**Finding the share of Al replaced by Sc that gives GaAl3N4 (Pm) the wanted lattice parameter b**

Using UPET 0.3.1 with PET-OMat-S, I searched for the share of Al replaced by Sc at which the lattice parameter b of GaAl3N4 (Pm) comes to 3.62 Å, within 0.02 Å. For this check, the available settings are 0, 33.3, 66.7 and 100 %, so the answer has to come from one of those.

First run at 66.7 %: 3.35 Å. The value is below the target, but one run says nothing about the slope. A second run at 100 % gives 3.62 Å. That is within the tolerance, so the search stops here.